Tuning the band gap of NaLiS2 (P6_3/mmc) by biaxial strain in the (0001) plane

At which biaxial strain in the (0001) plane does the band gap of NaLiS2 (P6_3/mmc) reach 1.977 eV, within 0.020 eV? We answer this with HSE06@PBE calculations in GPAW 26.7.0. The geometries used here come from earlier relaxations with PBEsol. Only the settings -3, -1.5, 0, +1.5 and +3 % are available for runs.

Starting at −3 % gives 1.713 eV. The first result, taken at an end of the range, was too low. This leaves only one direction open. Running with 0 % gives 1.983 eV. This meets the target of 1.977 eV within the tolerance, and the search stops. Interpolated between the runs, 1.977 eV corresponds to about −0.07 %.